Among 14 films with (11-20) faces that contain tin, we look for one with an electron affinity of 3.692 eV, within 0.040 eV. Each candidate is calculated in turn with r2SCAN in VASP 6.6.1. The geometries come from an earlier relaxation with PBEsol.

Earlier calculations give the band gap of each candidate:

| candidate | crystal structure | film | band gap (eV) |
|---|---|---|---|
| GeSn4Te5(11-20) | R-3m | 4.4 Å | 0.74 |
| SiGe2Sn(11-20) | R3m | 6.2 Å, H-capped | 1.60 |
| Ge2Sn(11-20) | P-3m1 | 6.3 Å, H-capped | 1.32 |
| Si3SnC4(11-20) | P3m1 | 8.0 Å | 0.72 |
| Hg5Ge3Sn2S5(11-20) | – | 9 Å, Sn at the surface | 0.76 |
| SnGeSiC(11-20) | P3m1 | 3.7 Å | 0.89 |
| MgSnCS(11-20) | R3m | 3.8 Å | 1.14 |
| SnPbSeS(11-20) | R3m | 8.4 Å | 1.14 |
| SiGeSn2(11-20) | R3m | 8.5 Å, H-capped | 0.99 |
| SiSn(11-20) | P3m1 | 8.5 Å, H-capped | 1.44 |
| GeSn(11-20) | wurtzite | 8.6 Å, H-capped | 1.45 |
| Sn2SeS(11-20) | R-3m | 4.1 Å | 1.50 |
| SnPbTeSe(11-20) | R3m | 8.7 Å | 0.97 |
| SiGe4Sn(11-20) | P3m1 | 4.1 Å, H-capped | 2.14 |

Within films with (11-20) faces that contain tin, earlier results link a larger band gap to a smaller electron affinity in most cases. This points the search to the next candidate. Starting with GeSn(11-20), we obtain an electron affinity of 3.380 eV. The last value is too low. A smaller band gap points to SnPbSeS(11-20), at 1.14 eV, which gives 3.461 eV. The result is below the target. We turn to SnPbTeSe(11-20), whose band gap is smaller at 0.97 eV, and obtain 3.733 eV. A straight line through the last two results puts the target at a band gap of about 1.00 eV. Of the remaining candidates, SiGeSn2(11-20) comes nearest, with 0.99 eV, and it gives 3.665 eV. This result lies within the tolerance, which identifies the crystal being searched for.